**The minimum direct gap of crystals of space group Cm: a targeted search**

This protocol describes a search through 16 crystals of space group Cm for a minimum direct gap of 1.353 eV, within 0.050 eV. The candidates are calculated one by one with CP2K at the rev-vdW-DF2 level. Earlier calculations already give the formation energy for every candidate. These values are collected in the following table.

```
candidate     formation energy (eV/atom)
Al6Se5S                           -0.813
InSbTe2Se                         -0.220
Mo4Te7S                           -0.265
W2Te3S                            -0.201
In2Sb2Te3Se3                      -0.242
NbReSe2S2                         -0.859
W2MoSe3S3                         -0.796
Bi2Sb2Te3Se3                      -0.225
YAl2In3N6                         -0.761
ScSbTe2Se                         -0.732
ScGe2SbTe5                        -0.387
W4Te7S                            -0.071
WMo3Te6Se2                        -0.266
Sn5Se7S3                          -0.352
W3Se2S4                           -0.851
W2MoSe2S4                         -0.880
```

Among crystals of space group Cm, a higher formation energy mostly goes with a smaller minimum direct gap, as earlier results show. We use this to choose which candidate to calculate. The first candidate is Sn5Se7S3. Its minimum direct gap comes out as 0.530 eV. The result is below the target. We therefore choose a candidate with a lower formation energy, namely W2MoSe2S4 (-0.880 eV/atom), and obtain 1.367 eV. The search is complete: this is the crystal we were after, found after two runs.